# Finding the biaxial strain in the (0001) plane at which BaTiO3 (R3m) reaches a target minimum direct gap

We seek the biaxial strain in the (0001) plane at which the minimum direct gap of BaTiO3 (R3m) reaches 4.856 eV within 0.020 eV, using calculations with GLLB-SC in GPAW 26.7.0. The structures had been relaxed with PBEsol before these calculations. Computations were restricted to 0, +1.5, +3 and +4.5 %.

At 0 %, the first run yields 4.604 eV. The value from the first run, made at an extreme setting, is below the target. The search therefore moves to the settings on one side, starting with +1.5 %, which gives 4.737 eV. From a straight line through the last two results, the target lies at about +2.8 %. We run at +3 %, the nearest setting available, and obtain 4.870 eV. This lies within tolerance, so the search stops after three runs.

The table below gives every run in chronological order.

```
strain (%)  minimum direct gap (eV)
0                             4.604
1.5                           4.737
3                             4.870
```